## PbZrO3 (P4mm): biaxial strain in the (001) plane required for a given effective hole mass

Problem: at which biaxial strain in the (001) plane does the effective hole mass of PbZrO3 (P4mm) reach 0.608 mₑ, within 0.005 mₑ? Calculations with PW91 in Quantum ESPRESSO 7.5 answer this. The geometries come from an earlier relaxation with PBEsol. The set of settings for which results can be obtained is limited to -2, -1, 0, +1 and +2 %.

A first calculation at 0 % returns 0.584 mₑ. Too low. To find the direction, a second run follows at +2 %, with the result 0.634 mₑ. A line through the last two points meets the target at about +1.0 %. The run at +1 %, the nearest setting, yields 0.608 mₑ. The tolerance is met, so no further run is needed.